We screen 11 crystals that contain gallium for a Young's modulus of 149 GPa, within 1 GPa, calculating one candidate after another with GFN1-xTB in tblite 0.8.0.

Each candidate's mean nearest-neighbour distance, as obtained in earlier calculations, is given in the table.

| candidate | structure | mean nearest-neighbour distance (Å) |
|---|---|---|
| AlGa4InAs6 | Cm | 2.4668 |
| Al2Ga2SbP3 | Amm2 | 2.4199 |
| Al3Ga3As5P | Cm | 2.4209 |
| AlGa5As5N | Pm | 2.3382 |
| Al2Ga3SbAs4 | R3m | 2.4757 |
| MgGa2O4 | Imma | 1.9233 |
| Al3GaAs2P2 | Pm | 2.3894 |
| Ga2InAs3 | Imm2 | 2.4724 |
| AlGa2In2As4P | Cm | 2.4306 |
| AlGa8InAs10 | P-4 | 2.4780 |
| AlGa6InAs4P4 | P1 | 2.4318 |

Earlier results for crystals that contain gallium show that those with a larger mean nearest-neighbour distance mostly have a lower Young's modulus, which guides the choice.

We start with AlGa8InAs10, which gives 68 GPa.

The result is too low. Next is AlGa5As5N, whose mean nearest-neighbour distance is smaller (2.3382 Å), giving 77 GPa.

Too low, so we move to a smaller mean nearest-neighbour distance: MgGa2O4, with 1.9233 Å, gives 149 GPa.

This lies within tolerance, so this crystal is the one sought.